# On the biaxial strain in the (001) plane required for a specified density in Pr2CuO4 (I4/mmm)

Calculations with PET-OMat-S in UPET 0.3.1 are used to find the biaxial strain in the (001) plane at which the density of Pr2CuO4 (I4/mmm) matches 6.684 g/cm³, with a tolerance of 0.010 g/cm³. Runs were possible at 0, +0.8, +1.6 and +2.4 % only, and the discussion below is confined to these settings.

At 0 %, the initial calculation yields a value of 6.830 g/cm³. At +1.6 %, the calculation gives 6.678 g/cm³. This setting was selected because the preceding value was too high and because stretching a crystal usually lowers its density. As this value is within the tolerance of the target, the search is concluded, having required two runs in total. Between the runs, interpolation gives about +1.537 % as the setting at which the value would be exactly 6.684 g/cm³.